The task is to find the share of Hf replaced by Zr at which HfNbN2 (P-6m2) has a density of 10.434 g/cm³, within 0.200 g/cm³. Each trial is an r2SCAN calculation in VASP. We are restricted to the settings 0, 25, 50, 75 and 100 %, since runs are possible at these and at no others.

The opening run is made at 0 %, and it returns 11.240 g/cm³. The opening run, at an extreme setting, gave too high a value. That leaves settings on a single side. Next is 25 %, with a result of 10.364 g/cm³. The value is now close enough to 10.434 g/cm³, and no further runs are needed.